# How we set the mean nearest-neighbour distance of Fe5Ni2Pt3 (P4/mmm) by changing the strain along [100] under uniaxial stress

What we set out to find was the strain along [100] under uniaxial stress that brought the mean nearest-neighbour distance of Fe5Ni2Pt3 (P4/mmm) to 2.5447 Å within 0.0020 Å, using PBEsol calculations in GPAW. Only the settings -0.75, 0, +0.75 and +1.5 % are admissible for the calculations.

We opened with a run at −0.75 %. It returned 2.5408 Å. At this point the value was too low. We knew that stretching a crystal usually moves its atoms apart, so we moved to 0 %, which gave 2.5488 Å. No available setting gave a result within the tolerance of the target. The two neighbours −0.75 % and 0 % straddled 2.5447 Å, and −0.75 % was the closer of them, with 2.5408 Å. A straight line through both results crossed the target near −0.38 %.